SrNbO3 (cubic perovskite): setting the mean nearest-neighbour distance by means of biaxial strain in the (001) plane

This section describes a search for the biaxial strain in the (001) plane that brings the mean nearest-neighbour distance of SrNbO3 (cubic perovskite) to 2.1908 Å, within 0.0009 Å. All runs use r2SCAN in VASP. The set of admissible settings is restricted to -1, -0.5, 0, +0.5 and +1 %.

An initial calculation at -0.5 % yields 2.1790 Å. The present value is too low. As stretching a crystal usually moves its atoms apart, the appropriate next setting is 0 %. The calculation at this setting gives 2.1866 Å. A straight line through the last two runs reaches the target at about +0.28 %. The nearest available setting is +0.5 %, which gives 2.1887 Å. On a linear estimate from the last two runs, the target lies near +1.00 %. The closest setting available is +1 %, and the result there is 2.1909 Å. This is sufficiently close to 2.1908 Å, and the search concludes at this point.